Dependence of the density of PbS (CsCl type) on pressure

This section locates, by PET-MAD-S 1.6 calculations in UPET 0.3.1, the pressure for which the density of PbS (CsCl type) equals 8.67 g/cm³ within 0.04 g/cm³. Calculations are available only at 0, 1.5, 3 and 6 GPa.

The first run, at 0 GPa, gives 8.28 g/cm³.

It is known that pressure raises the density. As the result was too low, the search moved to 3 GPa and obtained 8.67 g/cm³. This result lies within the tolerance, which ends the search after two runs.